Selection of a crystal by transverse speed of sound from crystals of space group P4/mmm

This search runs through 14 crystals of space group P4/mmm one at a time, calculating the transverse speed of sound with LDA in GPAW, until one gives 1.067 km/s within 0.050 km/s.

The following table gives the mean atomic mass of each candidate, known before the search.

| candidate | mean atomic mass (u) |
|---|---|
| TaPbNO2 | 86.8 |
| TiTaC2 | 63.2 |
| Al2CuIr | 77.4 |
| VGa | 60.3 |
| BaTaNO2 | 72.9 |
| Mg3ZnSe4 | 56.8 |
| ZrHfN2 | 74.4 |
| Ba2ZrPbO6 | 66.9 |
| NbW3 | 161.1 |
| SnPb | 163.0 |
| Al2CoCu | 44.1 |
| NbIr | 142.6 |
| Ca2ZrPbO6 | 47.5 |
| Sr2ZrPbO6 | 57.0 |

Among crystals of space group P4/mmm, a higher mean atomic mass has mostly gone with a lower transverse speed of sound in earlier results. The search uses this as a guide.

1. The search starts with NbIr, which gives 2.772 km/s.
2. Since the value is above the target, the search moves to a higher mean atomic mass. SnPb, at 163.0 u, yields 1.050 km/s.

This matches 1.067 km/s within the tolerance. The search ends here.